### Matching a target transverse speed of sound within crystals of space group R3

Find one of 11 crystals of space group R3 whose transverse speed of sound is 3.2 km/s, within 0.1 km/s. You compute the candidates one after another using SevenNet-l3i5 in SevenNet 0.13.0. You start from the known mean atomic masses of the candidates, listed below.

| candidate | mean atomic mass (u) |
|---|---|
| ScHfTiCuO6 | 43.09 |
| ScFeBi2O6 | 61.48 |
| CaSc2ZrO6 | 31.72 |
| Y3GaO6 | 43.24 |
| Mg2GeSnSe6 | 71.38 |
| PbSb2O6 | 60.75 |
| MgZnGeSnO6 | 37.70 |
| LiTaNbAgO6 | 48.47 |
| ScAlO3 | 23.99 |
| MgZnSi2O6 | 24.18 |
| Co4SiGe3 | 60.21 |

Past results for crystals of space group R3 guide the search. In these crystals a higher mean atomic mass mostly means a lower transverse speed of sound. The first candidate is Mg2GeSnSe6, and its transverse speed of sound comes out as 1.7 km/s. Too low, so you choose LiTaNbAgO6, whose mean atomic mass is lower at 48.47 u. The calculation gives 2.3 km/s. That is too low, so the next candidate has a lower mean atomic mass: CaSc2ZrO6, with 31.72 u. It gives 4.0 km/s. From a linear estimate, the target sits at a mean atomic mass of about 39.60 u. MgZnGeSnO6, with 37.70 u, is the nearest candidate left and gives 3.2 km/s. MgZnGeSnO6 meets the target with 3.2 km/s, after four runs.